**Finding a suitable effective electron mass among crystals of space group P4mm**

This example shows how to search 8 crystals of space group P4mm for an effective electron mass of 0.177 mₑ, to within 0.020 mₑ, by calculating the effective electron mass of one candidate at a time with WC in SIESTA. Earlier calculations provide the following values of the band gap for the candidates.

| candidate | band gap (eV) |
|---|---|
| Na2Mg2CS | 0.576 |
| KNaHI | 3.587 |
| KNbO3 | 1.419 |
| BaSrTi2O6 | 1.779 |
| TaNbP2O10 | 3.075 |
| Mg2Ag2CS | 0.338 |
| Li2Mg2CS | 1.035 |
| Sr2H2BrCl | 3.931 |

A helpful pattern from earlier results on crystals of space group P4mm is that a larger band gap usually comes with a larger effective electron mass. We follow it when choosing. First, BaSrTi2O6: the calculation gives 0.557 mₑ. The result is above the target, so the next candidate should have a smaller band gap. We choose Na2Mg2CS, with 0.576 eV, and get 0.162 mₑ. This lies within the tolerance, so we have found our crystal after two runs.